## Notes on share of Ge replaced by Si and the target mean nearest-neighbour distance of Ge2Sn3 (Cm)

Target: a mean nearest-neighbour distance of 2.614 Å for Ge2Sn3 (Cm), within 0.003 Å. To get there, the share of Ge replaced by Si is changed and each run is calculated in VASP 6.6.1 with r2SCAN. Calculations are limited to 0, 25, 50, 87.5 and 100 %.

Beginning with 50 %, the value comes out at 2.597 Å. The value is below the target. To learn the direction, 100 % is tried next and gives 2.571 Å. Drawing a straight line through the two latest results points to roughly 17 %. At 25 %, the nearest setting, the value is 2.616 Å. Close enough to 2.614 Å. Stopped after three runs.